For 10 crystals that contain indium, a minimum direct gap of 1.83 eV is sought, within 0.10 eV. One candidate at a time is calculated, using r2SCAN in VASP. Before these calculations, the structures had been relaxed with PBEsol. The mean atomic mass of each candidate is available beforehand. It is shown here.

```
candidate     structure  mean atomic mass (u)
MgIn2GeN4           I-4                  47.8
InAlN2           Pna2_1                  42.5
Al3InO6              R3                  29.2
Al7InN8              Cm                  26.0
YSc3Ga3In2N9       P31m                  43.8
AlGa3In2Sb6        Pmm2                  99.7
Sc3GaInN5            Cm                  38.9
Al3In2P5            R3m                  46.5
Al2In2SbP3         Amm2                  62.3
Al4GaInN6            Cm                  31.4
```

It has been found for crystals that contain indium that, where the mean atomic mass is higher, the minimum direct gap is mostly smaller. This guides the search.

The search begins with AlGa3In2Sb6. It gives 0.32 eV.

The value is too low. The next candidate, Al2In2SbP3, has a lower mean atomic mass (62.3 u). For it, 0.42 eV is obtained.

Too low a value is found. Next comes Sc3GaInN5, whose mean atomic mass is lower, at 38.9 u. The result is 1.84 eV.

The target of 1.83 eV is met by this crystal. The search stops here.